The aim is to find, among 11 indium-doped crystals that contain silicon, one whose substitution energy is 2.3 eV to within 0.1 eV. Each candidate is calculated in turn with PET-OMat-S, using UPET. For each candidate, the distance to the site's neighbours from earlier calculations is as follows.

```
candidate	crystal structure	defect	mean distance to neighbours (Å)
Zn2SiGeAs4	I-4	In-doped, cell of 32 atoms	2.610
Si4Ge	Imma	In-doped, cell of 30 atoms	2.552
Pt3IrSi4	Pm	In-doped, cell of 32 atoms	2.734
AlMoSi	P3_212	In-doped, cell of 27 atoms	2.767
Si3Ge2SnN8	C2	In-doped, cell of 28 atoms	2.101
ZrBeSi	P6_3/mmc	In-doped, cell of 24 atoms	2.288
SiC	zinc blende	In-doped, cell of 32 atoms	2.157
CoSi	P2_13	In-doped, cell of 32 atoms	2.652
NiPdSi2	Pmn2_1	In-doped, cell of 32 atoms	2.688
Si7Sn	P3m1	In-doped, cell of 32 atoms	2.548
Sc2Si2O7	C2/m	In-doped, cell of 33 atoms	2.209
```

Past results for indium-doped crystals that contain silicon point the way: a larger distance to the site's neighbours has mostly come with a lower substitution energy, and the choice follows from that.

To start, we calculate In-doped NiPdSi2 and get 0.7 eV.

That is too low, so a crystal with a smaller distance to the site's neighbours is next: In-doped Si7Sn, whose distance to the site's neighbours is 2.548 Å. It gives 1.0 eV.

Too low a value calls for a smaller distance to the site's neighbours. The candidate In-doped ZrBeSi, with 2.288 Å, is calculated next and gives 2.3 eV.

So this is the one, and no further candidates need checking.